For Ti2NbMo3 (Cmmm), we look for the biaxial strain in the (001) plane that gives a density of 8.500 g/cm³, to within 0.020 g/cm³. Each run is a PBEsol calculation in VASP 6.6.1. The choice is restricted to -2.4, -1.2, 0, +1.2 and +2.4 %, since these are the only settings at which a run can be made.

Starting at 0 %, we find 8.401 g/cm³.
So far the value is too low. Physics gives a clear hint here: stretching a crystal usually lowers its density. Following that hint, we move to -1.2 % and obtain 8.493 g/cm³.
The search is finished, since this value is close enough to 8.500 g/cm³. It took two runs.